Out of 11 crystals of three elements, I looked for one with a longitudinal speed of sound of 4.6 km/s, within 0.1 km/s. Each candidate was calculated in turn using PET-OMat-S in UPET. The mean atomic mass was already available for all the candidates and is listed below.

| candidate | mean atomic mass (u) |
|---|---|
| Zr2AsN (P4/mmm) | 68 |
| GeSn5N8 (R-3m) | 56 |
| ZnCo2Te4 (spinel) | 99 |
| CsZr2P2 (I4/mmm) | 75 |
| HfGaAu (half-Heusler) | 148 |
| TaAl2Ag (I4/mmm) | 86 |
| Ni2PBr (P-4m2) | 57 |
| Al5As2P3 (Imm2) | 38 |
| Al2Cu2Pt (C2/m) | 75 |
| TaNb3O8 (Cmmm) | 49 |
| AlGa5Sb6 (R3) | 92 |

For crystals of three elements, earlier results suggest that a higher mean atomic mass usually goes with a lower longitudinal speed of sound. This trend helped to decide which candidate to try next.

1. I began with GeSn5N8, which gives 6.4 km/s.
2. The value is above the target, so the next candidate has a higher mean atomic mass. This is ZnCo2Te4 (99 u), which gives 3.8 km/s.
3. The last two results give a linear estimate of about 86 u for the mean atomic mass. Among those left, TaAl2Ag comes nearest at 86 u, and its result is 4.6 km/s.

This is within the tolerance, so this crystal is the one that was being looked for.